We want the strain along [0001] under uniaxial stress at which LaLuCO (R3m) has a maximum zone-centre phonon frequency without LO shift of 543 cm⁻¹, give or take 1 cm⁻¹. To find it we run PBEsol calculations with VASP 6.6.1. What we have to work with is a fixed set of settings, namely -3, -1.5, 0, +1.5 and +3 %.

Beginning at -3 %, the result is 523 cm⁻¹. An extreme setting was tried first, and its value is too low. The search therefore moves to the remaining side, starting with -1.5 %, which yields 527 cm⁻¹. The linear estimate from the last two runs is about +4.5 %. We take +3 %, as close as we can get, which gives 545 cm⁻¹. So the target lies between the results at -1.5 % and +3 %, and the next run goes at +1.5 %, in between. It gives 540 cm⁻¹. The target of 543 cm⁻¹ lies between the results for the neighbouring settings +1.5 % and +3 %, and since there is nothing available between them and neither result is within the tolerance, no setting meets the target. The closest is +3 %, with 545 cm⁻¹. A straight line between the two would hit the target at about +2.4 %.

Putting it all in one place, the table shows the runs from above in the same order as they were carried out.

```
strain (%)  max. phonon at Γ, no LO shift (cm⁻¹)
-3                                           523
-1.5                                         527
3                                            545
1.5                                          540
```